Among 12 crystals that contain antimony, I looked for one with a density of 5.592 g/cm³, within 0.200 g/cm³. I calculated the density with PET-OMat-S in UPET 0.3.1, one candidate at a time. I already had the mean atomic mass of each candidate. The list follows.

| candidate | structure | mean atomic mass (u) |
|---|---|---|
| Cu3Ag3SnSb | Pmm2 | 94.3 |
| Al5Sb4P | R3m | 65.3 |
| Al5GaSb3P3 | Cm | 55.2 |
| BaMg2PbSb | Pmm2 | 103.0 |
| AlGa3SbAs3 | Cm | 72.8 |
| Al2GaSb2As | Pm | 73.7 |
| MgInSb | half-Heusler | 87.0 |
| Al4GaSb5 | R3m | 78.6 |
| In2AuSb3 | P-3m1 | 132.0 |
| In5BiSb4 | Imm2 | 127.0 |
| B5SbAs4 | R3m | 47.5 |
| FeCoSb4 | P2/m | 100.3 |

For crystals that contain antimony, the earlier data suggest a pattern: the mean atomic mass and the density mostly rise together. So when I needed a higher density, I looked at candidates with a higher mean atomic mass.

The search began with Al5Sb4P, which gave a density of 3.840 g/cm³. The value lies below the target, so I went on to MgInSb, whose mean atomic mass is higher (87.0 u). It gave 4.846 g/cm³. A straight line through the last two results puts the target at a mean atomic mass of about 103.1 u. Of the candidates left, BaMg2PbSb comes nearest with 103.0 u, and it gave 5.526 g/cm³. With this result within the tolerance, the search is over after three runs, and this is the crystal I was after.